This search sought the strain along [0001] under uniaxial stress giving Y2Te2O (P-6m2) a transverse strain of -0.15 %, within 0.03 %. All runs used SevenNet-0+D3(BJ) with SevenNet 0.13.0. Runs were possible only at -2, -1, +1 and +2 %.

The search started at +2 %, which gave -0.35 %. It is known that a crystal that is stretched in one direction usually shrinks across it. Because the current value was too low, -1 % was chosen next. It gave 0.16 %. A straight line through the two latest runs gave about +0.8 % for the target, so the next run was at +1 %, the closest available. It gave -0.15 %. The result fell inside the tolerance, so no further runs were made. The search took three runs.